Question: which of 12 crystals that contain selenium reaches a minimum direct gap of 0.569 eV, to within 0.070 eV? Candidates are run one after another with r2SCAN in VASP. These calculations start from structures that were relaxed with PBEsol beforehand. For each candidate, the mean atomic mass is already available:

```
candidate	structure	mean atomic mass (u)
Cu2SeC2SN2	Pm	36
Ca2TeSeO6	Pm	38
InSbTe2Se	Cm	114
GaInHgSe4	Aem2	100
Pb4SeS3	Pm-3m	125
Cs2SeBr6	Fm-3m	92
Sr2MgB2Se6	C2/m	63
HgGeSe2	Pmn2_1	108
YAgSeO	R3m	73
MgPbSe2	R-3m	97
GaCuTeSe	Cc	85
Pb4SeS3	R-3m	125
```

For crystals that contain selenium, earlier results point to a rule: a higher mean atomic mass usually means a smaller minimum direct gap. That guides the choice of candidates.

The search begins with Ca2TeSeO6, at 2.154 eV.

Since that is too high, we pick GaInHgSe4, whose mean atomic mass is higher at 100 u. Its result is 0.744 eV.

The last two results, joined by a straight line, point to a mean atomic mass near 108 u. Of the remaining crystals, HgGeSe2 fits best (108 u). Its result is 0.667 eV.

Going by a linear estimate through the last two results, the target needs a mean atomic mass of about 118 u. Next is InSbTe2Se, closest at 114 u, which gives 0.557 eV.

That fits, so the search stops with this crystal.